Target density among crystals that contain sulfur

LDA calculations in CP2K 2026.2, one candidate at a time, seek a density of 8.5 g/cm³ (within 0.2 g/cm³) among 13 crystals that contain sulfur.

The mean atomic mass of each candidate is already known:

<table>
<tr><th>candidate</th><th>mean atomic mass (u)</th></tr>
<tr><td>Ga2SeS (P3m1)</td><td>62.62</td></tr>
<tr><td>Cs2TiAg2S4 (P4_2/mcm)</td><td>73.07</td></tr>
<tr><td>Hg6TeSeS4 (P3m1)</td><td>128.20</td></tr>
<tr><td>Mg2SeS (P3m1)</td><td>39.91</td></tr>
<tr><td>MgZn3S4 (R3m)</td><td>43.59</td></tr>
<tr><td>Zn2SO (P-4m2)</td><td>44.70</td></tr>
<tr><td>Zn6TeSeS4 (P3m1)</td><td>60.59</td></tr>
<tr><td>Cd4PbS5 (I4/mmm)</td><td>81.71</td></tr>
<tr><td>TiS (NiAs type)</td><td>39.96</td></tr>
<tr><td>In4Se3S3 (P2/m)</td><td>79.24</td></tr>
<tr><td>Zn2CdHgSe2S2 (P3m1)</td><td>83.23</td></tr>
<tr><td>Zn2GaAgS4 (I-42m)</td><td>54.57</td></tr>
<tr><td>Pb5Te2Se2S (Imm2)</td><td>148.12</td></tr>
</table>

Among crystals that contain sulfur, those with a higher mean atomic mass have mostly had a higher density in earlier results, and the choice of candidates follows this.

1. For Zn2CdHgSe2S2, the first candidate, the density is 6.0 g/cm³.
2. To bring the value up, Hg6TeSeS4 with a higher mean atomic mass (128.20 u) is calculated next: 8.0 g/cm³.
3. The last two results, joined by a straight line, reach the target at a mean atomic mass of about 139.44 u. Of the remaining crystals, Pb5Te2Se2S with 148.12 u is closest. It gives 8.6 g/cm³.

The result is within the tolerance, and this crystal is the one sought.